The task is to find which of 13 films with (11-20) faces has a surface energy of 0.71 J/m², to within 0.08 J/m². We work through the candidates one by one. The calculations use PET-OMAD-S in UPET.

Earlier calculations give the mean nearest-neighbour distance for each candidate. They are listed in the table below.

| candidate | crystal structure | film | mean nearest-neighbour distance (Å) |
|---|---|---|---|
| MgTe(11-20) | wurtzite | 6.8 Å | 2.734 |
| TaWN2(11-20) | P3m1 | 6.1 Å | 1.979 |
| AlCu(11-20) | WC type | 11.0 Å | 2.486 |
| HfTaNb2C3(11-20) | R3m | 4.8 Å | 2.102 |
| Al4GaP5(11-20) | R3m | 7.7 Å | 2.332 |
| Cd2SeS(11-20) | P3m1 | 4.3 Å | 2.481 |
| NbP(11-20) | WC type | 4.9 Å | 2.474 |
| GeSnPCl(11-20) | R3m | 7.8 Å | 2.511 |
| Si2GeC(11-20) | P3m1 | 8.5 Å | 2.009 |
| ScVNO(11-20) | R3m | 4.5 Å | 1.984 |
| BaTl2(11-20) | P6_3/mmc | 5.2 Å | 3.202 |
| MgS(11-20) | wurtzite | 10.1 Å | 2.400 |
| Al2In3P5(11-20) | R3m | 4.1 Å | 2.381 |

I used a trend from earlier results for films with (11-20) faces. In these, a larger mean nearest-neighbour distance mostly comes with a lower surface energy.

1. For MgS(11-20), the first candidate, we get 0.58 J/m².
2. The result is below the target. The next candidate should have a smaller mean nearest-neighbour distance. We choose Al4GaP5(11-20), at 2.332 Å. It gives 0.99 J/m².
3. Since the result is too high, we look for a larger mean nearest-neighbour distance. Al2In3P5(11-20) has 2.381 Å. Its result is 0.66 J/m².

It meets the target within the tolerance. The search needed three runs to find this crystal.